## Search for a target minimum direct gap among sheets that contain tellurium

The aim is to find which of 13 sheets that contain tellurium has a minimum direct gap of 0.60 eV, within 0.04 eV. The minimum direct gap is calculated for one candidate at a time with PBE+D3(BJ) in GPAW 26.7.0.

Values of the mean nearest-neighbour distance from earlier calculations are available for the candidates and are summarised below.

```
candidate                         form  mean nearest-neighbour distance (Å)
Bi2Sb2Te2Se3S             single layer                                 2.84
ZnSnTe2        turned 180°, Te over Te                                 2.71
Ga2Te2ICl                     3 layers                                 2.48
ZnPbTeSe                      2 layers                                 2.69
BiSbTe2Se         parallel, Te over Sb                                 3.01
GaTeCl                    single layer                                 2.36
Ga5InTe5Se                single layer                                 2.58
ZnPbTe2                       2 layers                                 2.76
In6Te2Se3S                    2 layers                                 2.66
SbAsTe2S                  single layer                                 2.82
Ga4TeSe3                  single layer                                 2.49
InSb3Te5Se                single layer                                 2.94
Al2TeSe                       3 layers                                 2.55
```

For sheets that contain tellurium, earlier results indicate that the minimum direct gap is mostly smaller when the mean nearest-neighbour distance is larger. This rule guided the next choice.

For the first candidate, Bi2Sb2Te2Se3S, the result is 1.28 eV. The result is too high, so a crystal with a larger mean nearest-neighbour distance is chosen next: BiSbTe2Se, with 3.01 Å. It gives 0.58 eV. This crystal is therefore the one that was looked for.